The question here is which share of O replaced by N gives LuYSi2O7 (C2) a gap between filled and empty levels of 0.737 eV, to within 0.030 eV. Calculations with PBE, run in Quantum ESPRESSO, are used to answer it. Within this protocol, a run can be made at each of 0, 4.76, 7.14 and 14.29 %, and at no setting outside this list.

Starting at 4.76 %, the result is 0.824 eV. A second run at 7.14 % is needed, as the value is too high and one point alone cannot show which way to go. It yields 0.730 eV.

This value satisfies the tolerance, so the protocol stops at this point. If the runs are interpolated, the setting for exactly 0.737 eV comes out at roughly 6.96 %.